The aim here is to find the strain along the line at right angles to a shortest lattice vector under uniaxial stress at which the mean nearest-neighbour distance of GeBi2Te2S2 (single layer) reaches 2.846 Å, within 0.001 Å. This is done with calculations using PBE in GPAW 26.7.0. It should be kept in mind that runs are possible only at 0, +0.8, +1.6 and +3.2 %.

At 0 %, the first calculation gives 2.861 Å. Since the first result was too high and it came from the setting at the very end of the range, the search had to move in the only direction left. This led to +1.6 %, which gave 2.854 Å. A straight line through the last two runs reaches the target at about +3.43 %. The nearest setting available is +3.2 %, which gives 2.846 Å. This is within the tolerance of the target, so the search ends here.